This part of the data set records a search for the share of S replaced by P that brings the Young's modulus of YS (rock salt) to 98.8 GPa, to within 2.0 GPa, using calculations with SevenNet-0 in SevenNet. Because runs are possible only at 0, 25, 50, 75 and 100 %, any setting outside this list lies beyond what the data set can address.

The first run, at 0 %, gives 77.3 GPa. The search began at one end of the settings, where the result turned out too low. Only one direction was left open after that, and the following run, at 50 %, gave 105.3 GPa.

The target now lies between the results at 0 % and 50 %, so the next run is at 25 %, between the two, and gives 94.0 GPa. No setting met the tolerance. 25 % and 50 % are neighbouring settings whose results lie on either side of the target of 98.8 GPa, but neither comes close enough. The closer of the two is 25 %, with 94.0 GPa, and a straight line between the two results reaches the target at about 36 %.